Target density in crystals that contain copper

The question is which of 12 crystals that contain copper has a density of 4.59 g/cm³, within 0.20 g/cm³. The density is calculated with r2SCAN in VASP, one candidate after the other.

Each candidate's mean atomic mass is already known. It is listed below.

| candidate | structure | mean atomic mass (u) |
|---|---|---|
| MgCu2Se2 | P-4m2 | 61.9 |
| CuSi2SnO6 | C2/c | 33.4 |
| NaCaYCu2S4 | P-42m | 45.3 |
| Cu2AuSn3 | P6_3/mmc | 113.4 |
| Cu3Au2Sn | C2 | 117.2 |
| Ba2CuTeSe6 | I4/m | 94.0 |
| ZnCu2SnSeS3 | P1 | 60.8 |
| Cu2SiGeAs2S2 | R3m | 55.2 |
| InCu2 | I4/mmm | 80.6 |
| CdCu2GeS4 | P1 | 55.0 |
| CaZn3Cu2 | P6/mmm | 60.6 |
| Cu2HgPbTe4 | I-42m | 130.7 |

Earlier results for crystals that contain copper show that those with a higher mean atomic mass mostly have a higher density. This guides the choice.

First candidate: ZnCu2SnSeS3. Result: 4.90 g/cm³. Above the target, so we move to a lower mean atomic mass. Cu2SiGeAs2S2 has 55.2 u and gives 4.70 g/cm³. This crystal meets the target of 4.59 g/cm³. The search ends here.